Search for a target maximum zone-centre phonon frequency without LO shift among crystals of the CsCl type

The aim is to identify, among 13 crystals of the CsCl type, a crystal whose maximum zone-centre phonon frequency without LO shift is 499.06 cm⁻¹ to within 10.00 cm⁻¹. Candidates are calculated one after another with PET-MAD-S 1.6 using UPET. For reference, the mean nearest-neighbour distances of the candidates, taken from earlier calculations, are as follows.

| candidate | mean nearest-neighbour distance (Å) |
|---|---|
| AlIr | 2.5961 |
| CsI | 3.9838 |
| MgAu | 2.8393 |
| CdAu | 2.9030 |
| GaIr | 2.6182 |
| ZrRu | 2.8323 |
| ZnAu | 2.7264 |
| LuAg | 3.0498 |
| YIn | 3.2523 |
| CsH | 3.3074 |
| AlRh | 2.5813 |
| AlNi | 2.4793 |
| BeNi | 2.2385 |

Among crystals of the CsCl type, a larger mean nearest-neighbour distance has mostly gone with a lower maximum zone-centre phonon frequency without LO shift in earlier results, and the search uses this as a guide.

1. For AlNi, the first crystal calculated, the maximum zone-centre phonon frequency without LO shift is 303.44 cm⁻¹.
2. Since the result is below target, BeNi is chosen for its smaller mean nearest-neighbour distance of 2.2385 Å. It gives 495.67 cm⁻¹.

The result is close enough to 499.06 cm⁻¹, so this is the crystal that was looked for. The search took two runs.